Goal: find one of 13 antimony-doped crystals with a substitution energy of 5.62 eV, within 0.07 eV. Candidates are calculated one by one with PET-OMAD-S in UPET. The table lists the change in volume per atom of each candidate from earlier calculations.

| candidate | crystal structure | defect | change in volume (%) |
|---|---|---|---|
| V3Si | Pm-3n | Sb-doped, cell of 32 atoms | 2.0 |
| Si3Ge4Sn | I2_12_12_1 | Sb-doped, cell of 32 atoms | 2.3 |
| Si7Ge | Pmm2 | Sb-doped, cell of 32 atoms | 1.4 |
| Si5SnC6 | P3m1 | Sb-doped, cell of 48 atoms | -0.1 |
| Mg5CdTe6 | C2 | Sb-doped, cell of 36 atoms | 1.1 |
| Hf2NbN3 | P-3m1 | Sb-doped, cell of 24 atoms | 2.9 |
| Ge3Sn3N8 | C2 | Sb-doped, cell of 28 atoms | 1.8 |
| MgPb2 | P-6m2 | Sb-doped, cell of 24 atoms | -0.4 |
| Si4Ge5Sn | R3m | Sb-doped, cell of 30 atoms | 2.4 |
| NiCuAgSn | F-43m | Sb-doped, cell of 32 atoms | 0.3 |
| Cu3AsS4 | Pmn2_1 | Sb-doped, cell of 32 atoms | 2.5 |
| ZnSiAs2 | I-42d | Sb-doped, cell of 32 atoms | 2.2 |
| Au5Sn | R32 | Sb-doped, cell of 24 atoms | 0.4 |

Earlier results for antimony-doped crystals show that those with a larger change in volume per atom mostly have a higher substitution energy. This guides the choice.

Candidate 1 is Sb-doped ZnSiAs2, with a result of 1.05 eV.

This is too low. So a crystal with a larger change in volume per atom is next: Sb-doped Hf2NbN3, with 2.9 %. It gives 5.61 eV.

This crystal meets the target of 5.62 eV. The search ends here.